### Search over biaxial strain in the (0001) plane for a prescribed in-plane stress of Ge3Sn2 (R-3m)

The question addressed here is which biaxial strain in the (0001) plane gives Ge3Sn2 (R-3m) an in-plane stress of -1.242 GPa, with a tolerance of 0.200 GPa. The answer is obtained from PBE calculations in CP2K 2026.2. The set of admissible settings is restricted to -1.6, -0.8, +0.8 and +1.6 %.

A first calculation is carried out at -0.8 %. It gives -0.875 GPa. With the value too high, the relation that more stretching needs more tensile stress determines the side on which to continue. The run at -1.6 % returns -1.810 GPa. For the neighbouring settings -1.6 % and -0.8 %, the calculated values enclose the target of -1.242 GPa. Neither is within the tolerance, so the search closes without a result. The closest value, -0.875 GPa, belongs to -0.8 %, and a linear estimate places the target near -1.11 %.